Target: a volume per atom of 25.22 Å³ for CdGeS2 (I4/mcm), within 0.01 Å³, reached by adjusting the strain along [001] under uniaxial stress. Each run is a PBE+D3(BJ) calculation in VASP 6.6.1. The available settings are limited to 0, +0.75, +1.5 and +2.25 %.

The first run is made at 0 %. Result: 25.05 Å³.

The value so far is too low. Since stretching a crystal usually gives it more volume, +1.5 % was run next. It gave 25.22 Å³.

The target is reached within the tolerance, and the search is stopped.